# A search by maximum zone-centre phonon frequency without LO shift among crystals of space group I4/m

Which of 10 crystals of space group I4/m has a maximum zone-centre phonon frequency without LO shift of 838.80 cm⁻¹, within 2.00 cm⁻¹? We calculate the maximum zone-centre phonon frequency without LO shift with LDA in the unnamed code, one candidate at a time.

Earlier calculations give the volume per atom of each candidate, as the following table lists.

```
candidate  volume per atom (Å³)
Sr2TaBiO6                 14.19
Sr2ZrHfO6                 13.22
Sr2HfTiO6                 12.25
Sr2HfSnO6                 12.97
Sc2ZnSiO6                  9.34
TaPb2BiO6                 14.41
Ba2TaBiO6                 15.09
Ca2TaBiO6                 13.53
TaSn2BiO6                 14.14
Sr2HfPbO6                 13.61
```

The choice follows a trend from earlier results for crystals of space group I4/m: those with a larger volume per atom mostly have a lower maximum zone-centre phonon frequency without LO shift. For Sr2HfSnO6, the first candidate, the calculated maximum zone-centre phonon frequency without LO shift is 809.94 cm⁻¹. The value falls short, so the search moves to a smaller volume per atom. Sr2HfTiO6, at 12.25 Å³, returns 839.26 cm⁻¹. The search ends with Sr2HfTiO6, whose value of 839.26 cm⁻¹ meets the target. In total it needs two runs.